There are 12 crystals of space group Pmmm to choose from. The target is a Debye temperature of 298.07 K, with a tolerance of 10.00 K. The candidates are calculated one after another with SevenNet-0 in SevenNet.

Earlier calculations provide the volume per atom of all candidates. These values are listed below.

```
candidate	volume per atom (Å³)
TiCoRhRu	13.5
Co2Cu2AgAuSn2	15.5
NiCu7Ag2Pt2	13.3
Si2GeSnO8	9.6
Zr2SiSnO8	11.8
MnCoNi5Cu	11.1
AlRhMo	17.6
AlRhRu	17.2
Fe2CoPt	12.3
HfTa3O8	12.2
Zr3GeO8	12.5
Fe2Ni5Pd	11.6
```

Among crystals of space group Pmmm, a larger volume per atom mostly goes with a lower Debye temperature. This is known from earlier results. It helps us choose the next candidate.

The first candidate is Zr2SiSnO8. Its Debye temperature comes out as 588.00 K.

The value lies above the target. A crystal with a larger volume per atom is therefore next. This is AlRhRu, at 17.2 Å³. The result is 284.17 K.

This result is too low. So the next candidate should have a smaller volume per atom. I chose Co2Cu2AgAuSn2, with a volume per atom of 15.5 Å³. It gives 203.94 K.

With Co2Cu2AgAuSn2, the search moved in the wrong direction. This goes against the rule of thumb. Other things besides the volume per atom must matter. The next step follows. Since the value is too low, the search moves to a smaller volume per atom. The next candidate is TiCoRhRu, with 13.5 Å³. It gives 296.18 K.

This crystal meets the target. No further candidates need to be checked.